Exercise: search 16 crystals that contain titanium for a Debye temperature of 426.0 K. The tolerance is 10.0 K. We calculate one candidate at a time with r2SCAN in the unnamed plane-wave code.

Earlier calculations give the volume per atom of each candidate. The table below lists these values.

```
candidate         structure  volume per atom (Å³)
TiAl3            Cu3Au type                  15.5
HfTiN2                 Pmmn                  10.7
TiAl2Rh                P3m1                  15.3
HfTiC2             I4_1/amd                  11.4
TiNbRuMo              F-43m                  15.6
Ti2TaAl5             P4/mmm                  15.9
ZrTiAg               P4/nmm                  19.1
SrTiO3     cubic perovskite                  11.9
Ti3Ta3Al2               R32                  16.9
TiMoN                I4_1md                  12.0
TiWN                 Pmn2_1                  12.0
Ti3Zn            Cu3Au type                  16.0
TiRu              CsCl type                  14.4
Ti2AlCu              P4/mmm                  15.0
HfTi2TaN4             I-4m2                  10.4
TiWGe2                 P4mm                  15.5
```

Earlier results give us a guide for crystals that contain titanium. In them, the volume per atom and the Debye temperature mostly move in opposite directions. So a larger volume per atom points to a lower Debye temperature.

Step 1: calculate HfTiN2. The result is 595.4 K.

The last result lies above the target. We pick TiRu, since its volume per atom of 14.4 Å³ is larger. Its result is 508.4 K.

A linear estimate from the last two results suggests a volume per atom of about 17.9 Å³. Among those left, Ti3Ta3Al2 is nearest, at 16.9 Å³. Its result is 313.7 K.

The last result lies below the target. We pick Ti2AlCu, since its volume per atom of 15.0 Å³ is smaller. Its result is 466.4 K.

This is too high. So we choose a crystal with a larger volume per atom: Ti2TaAl5, with 15.9 Å³. It gives 527.9 K.

For Ti2TaAl5, the value went the wrong way. So the volume per atom does not fully determine the outcome. The search goes on. We are above the target. We therefore move to a larger volume per atom. The candidate Ti3Zn has 16.0 Å³ and gives 424.1 K.

The value matches the target within the tolerance. This crystal is the one sought, found after six runs.